To find a crystal with a minimum direct gap of 3.2 eV, within 0.1 eV, among 9 crystals that contain oxygen, the candidates are calculated successively with BLYP in Quantum ESPRESSO 7.5. Prior to these calculations, all structures were relaxed with PBE.

For each candidate, the mean atomic mass is already available and is listed below.

| candidate | mean atomic mass (u) |
|---|---|
| TiRuO3 (R3c) | 39.4 |
| SiGeO4 (F-43m) | 27.5 |
| GeO2 (R32) | 34.9 |
| ScAlO3 (R3c) | 24.0 |
| WO3 (P4/nmm) | 58.0 |
| CaBi2O4 (spinel) | 74.6 |
| Lu2SiGeO7 (Pm) | 51.1 |
| LaAlO3 (cubic perovskite) | 42.8 |
| BiVO4 (I4_1/amd) | 54.0 |

For crystals that contain oxygen, earlier results suggest that a higher mean atomic mass usually accompanies a smaller minimum direct gap, and the candidates are chosen with this in mind. For SiGeO4, the first candidate, the calculation yields 4.1 eV. This result is too high, so a crystal with a higher mean atomic mass is taken next: GeO2, with a mean atomic mass of 34.9 u. It gives 3.1 eV. This crystal thus satisfies the criterion, and the search ends here.